Which of these 15 crystals that contain scandium has a shear modulus of 64.03 GPa, within 4.00 GPa? We calculate the shear modulus one candidate at a time with PBE in CP2K 2026.2. The table shows the mean nearest-neighbour distance of every candidate, taken from earlier calculations.

| candidate | structure | mean nearest-neighbour distance (Å) |
|---|---|---|
| ScAlN2 | P4/mmm | 2.164 |
| ScC | rock salt | 2.339 |
| ScZr3 | Cu3Au type | 3.202 |
| Y2ScAlN4 | P-42m | 2.071 |
| KScTeS | R3m | 2.869 |
| ScP | rock salt | 2.658 |
| K2LaScTe4 | C2/m | 3.169 |
| ScInN2 | P4/mmm | 2.306 |
| ScSe | rock salt | 2.739 |
| Sc3AlC | Pm-3m | 2.440 |
| YSc2InN4 | P4/mmm | 2.341 |
| Sc3AlGe | Pm-3m | 2.718 |
| ScGa | CsCl type | 2.911 |
| Sc2InBiN4 | P4/mmm | 2.375 |
| ScCu | CsCl type | 2.823 |

We can use what is known for crystals that contain scandium. In earlier results, those with a larger mean nearest-neighbour distance mostly had a lower shear modulus, so that is how we pick.

For Sc3AlGe, the first candidate, the shear modulus is 37.02 GPa. Since that is too low, we choose Sc3AlC, with a smaller mean nearest-neighbour distance of 2.440 Å, and obtain 83.92 GPa. From the last two results, a straight line gives a mean nearest-neighbour distance of about 2.558 Å. Closest among the rest is ScP at 2.658 Å, which gives 64.87 GPa. That is close enough to 64.03 GPa. This crystal is the answer, and the search took three runs.